The aim here is to find the pressure at which MgCu2 (cubic Laves) has a lattice parameter a of 6.909 Å, within 0.010 Å, using SevenNet-0 calculations in SevenNet 0.13.0. Calculations can be carried out only at 0, 5, 10 and 15 GPa, so any answer is restricted to these settings.

At 10 GPa, the initial run yields 6.819 Å. At this point the result is too low. It is known that pressure usually shortens the lattice parameters, so the search moves to 0 GPa, obtaining 7.024 Å. A straight line through the last two runs reaches the target at about 5.6 GPa. The nearest available setting is 5 GPa, which gives 6.911 Å. As this falls within the tolerance, the search is complete after three runs.